Finding the biaxial strain in the (0001) plane at which Al2InN3 (P3m1) reaches a wanted elastic constant C33

For Al2InN3 (P3m1), we ask which biaxial strain in the (0001) plane gives an elastic constant C33 of 353 GPa, with a tolerance of 6 GPa, and answer it with PBEsol runs in Quantum ESPRESSO. Runs can be performed at -3, -1.5, 0, +1.5 and +3 %, but not at any intermediate setting.

We start at 0 %, which gives 380 GPa. Too high so far. To see which way to move, we add a run at -3 %, giving 440 GPa. A straight line through the last two runs reaches the target at about +1.3 %. The nearest available setting, +1.5 %, gives 354 GPa. The result falls within the tolerance, and no further runs are needed.

The runs are gathered in the table that follows, in the order they were performed.

```
strain (%)  C33 (GPa)
0                 380
-3                440
1.5               354
```